### Screening crystals of space group R3m for a target band gap

Which of 15 crystals of space group R3m reaches a band gap of 1.21 eV, within 0.20 eV? Candidates are calculated one after another with PBEsol in GPAW 26.7.0. Geometries come from an earlier relaxation with LDA. Candidates and their mean atomic mass, known beforehand:

| candidate | mean atomic mass (u) |
|---|---|
| SiGe2C | 46 |
| GaAlN2 | 31 |
| Co3Au3Sn2 | 126 |
| BaCaPt3O8 | 69 |
| CrAgTeSe | 92 |
| MgPbS2 | 74 |
| CdCu2O4 | 43 |
| ZrSi3O8 | 25 |
| MnZnTe2 | 94 |
| MgHgSe2 | 96 |
| Hg2AsI | 151 |
| HfSi2N4 | 42 |
| HfSi3O8 | 33 |
| Ga2AsP | 61 |
| Si3SnO8 | 28 |

Earlier results for crystals of space group R3m mostly pair a higher mean atomic mass with a smaller band gap. The next candidate is chosen on that basis.

Starting with MnZnTe2, the calculated band gap is 0.00 eV. The result is below target. Next is BaCaPt3O8, with a lower mean atomic mass of 69 u, giving 0.50 eV. A straight line through the last two results puts the target at a mean atomic mass of about 34 u. Closest among those left is HfSi3O8 (33 u), which gives 4.64 eV. Estimating linearly, the target corresponds to a mean atomic mass of about 63 u. Ga2AsP, at 61 u, is run next and gives 1.19 eV. The target is met within the tolerance, and this crystal ends the search.